**Controlling the electron affinity of SiGe3 (R3m) through the thickness of a hydrogen-capped film with (11-20) faces**

The question addressed here was at which thickness of a hydrogen-capped film with (11-20) faces the electron affinity of SiGe3 (R3m) would equal 3.518 eV to within 0.030 eV. It was answered with PBEsol calculations in GPAW. The grid of settings comprised 4, 6, 7.9 and 9.9 Å only.

A first calculation was made at 7.9 Å and gave 3.374 eV. The value was too low. To establish which way to proceed, a second run was carried out at 4 Å, with the result 2.926 eV. As the last step had increased the distance to the target, the next run was made at 9.9 Å instead, with the result 3.524 eV. The value was within the tolerance, and the search was complete after three runs.